At what pressure does Ta4CN3 (R-3m) reach a volume per atom of 10.74 Å³, to within 0.02 Å³? Calculations with CHGNet 0.3.0 in the chgnet package can settle this. Only the following settings are available for the runs: 0, 2.5, 5 and 7.5 GPa.

Starting at 7.5 GPa, the run gives 10.68 Å³.

The value so far is too low. Since pressure lowers the volume per atom, the next setting to try is 2.5 GPa, and that gives 10.86 Å³.

From the last two results, a straight line hits the target at roughly 5.8 GPa. The nearest setting, 5 GPa, gives 10.77 Å³.

Between 5 GPa and 7.5 GPa the result passes through 10.74 Å³, yet both land outside the tolerance. There is no setting in between to try. Of the two, 5 GPa comes closer, giving 10.77 Å³. Interpolating linearly, the target would be reached at roughly 5.8 GPa.